Among 11 crystals that contain hafnium, we looked for a crystal whose band gap came to 1.13 eV, to within 0.20 eV, running rSCAN in VASP for one candidate at a time. From earlier calculations we already had the formation energy of each candidate, listed below.

\begin{tabular}{lrr}
\hline
candidate & structure & formation energy (eV/atom) \\
\hline
BaSrHf2O6 & Amm2 & -3.745 \\
ZrHfPb2Se6 & Cm & -1.016 \\
BaCaHf2O6 & Amm2 & -3.691 \\
Zr2HfO6 & P-3m1 & -3.800 \\
HfPdTe4 & P-3m1 & -0.628 \\
Sr2HfSnO6 & I4/m & -3.150 \\
Sc3HfN4 & Pm-3m & -2.243 \\
Hf3AlC & Pm-3m & -0.592 \\
Sr2HfNbO6 & P4/mmm & -3.363 \\
HfTiPb2O6 & R3m & -2.742 \\
HfTa & P-3m1 & 0.259 \\
\hline
\end{tabular}

Among crystals that contain hafnium, earlier results showed a higher formation energy mostly going with a smaller band gap, and that guided which candidate we picked.

We started with Zr2HfO6, which gave 3.93 eV. To bring the value down, the next pick had a higher formation energy. It was ZrHfPb2Se6, whose formation energy was -1.016 eV/atom, and the result was 1.09 eV. ZrHfPb2Se6 met the target with 1.09 eV, after two runs.